### Mean nearest-neighbour distance of Mo4Te3Se4S (P3m1) as a function of biaxial strain in the (0001) plane

Which biaxial strain in the (0001) plane gives Mo4Te3Se4S (P3m1) a mean nearest-neighbour distance of 2.585 Å, within 0.001 Å? Runs with r2SCAN+rVV10 in the unnamed plane-wave code settle it. Runs are possible only at the following settings: 0, +1, +2 and +3 %.

Starting at 0 % gives 2.562 Å. The current value is too low. It is known that stretching a crystal usually moves its atoms apart. This points to +2 %, and the run there gives 2.577 Å.

A linear estimate from the last two runs puts the target near +3.1 %. The closest setting, +3 %, gives 2.585 Å. This meets the target of 2.585 Å within the tolerance, and the search ends after three runs.